Out of 13 crystals that contain arsenic we seek one whose minimum optical phonon frequency is 44.5 cm⁻¹ to within 1.0 cm⁻¹, computing the minimum optical phonon frequency for one candidate at a time with PBE in GPAW 26.7.0. The table below summarises the bulk modulus for each candidate, taken from earlier calculations.

```
candidate    structure  bulk modulus (GPa)
GaInAs2          P-4m2                55.2
Ga3InSb2As2       Cmm2                49.8
AlIn2SbAs2       I-4m2                49.6
GaBSbAs            R3m                75.3
Na3Li3As2         P3m1                26.9
CsY2AsC           P4mm                25.1
AlGa2Sb2As        Imm2                51.5
GaIn2Sb2As        P3m1                43.5
AlGa2SbAs2       I-4m2                57.8
ZnSnAsP           Pmm2                59.0
CdPb2As2        Cmc2_1                36.0
AlIn2As2P        I-4m2                58.9
Al2InSb2As        P3m1                48.5
```

The choice of candidates is guided by a trend seen in earlier results for crystals that contain arsenic: where the bulk modulus is higher, the minimum optical phonon frequency is mostly higher as well.

Candidate 1 is GaInAs2, giving 59.6 cm⁻¹.

The value is too high. We move to a lower bulk modulus and take GaIn2Sb2As (43.5 GPa), which gives 32.1 cm⁻¹.

A linear estimate from the last two results places the target near a bulk modulus of 48.8 GPa. The closest remaining candidate is Al2InSb2As, with 48.5 GPa, which yields 37.0 cm⁻¹.

The result lies below the target, which points to a higher bulk modulus. The next candidate is AlGa2Sb2As, with 51.5 GPa, and it gives 52.5 cm⁻¹.

Since the value is too high, the next crystal should have a lower bulk modulus. The choice is AlIn2SbAs2, at 49.6 GPa, and it yields 41.5 cm⁻¹.

The value is too low, so the search turns to a higher bulk modulus: Ga3InSb2As2, at 49.8 GPa, gives 50.5 cm⁻¹.

The search is concluded at this step. Given the rule that guided it and the values obtained, the bulk modulus sought lies between 49.6 GPa and 49.8 GPa. Among the candidates that have not been tried, there is none in this range. For comparison, the closest result was that of AlIn2SbAs2, at 41.5 cm⁻¹, after six runs in total.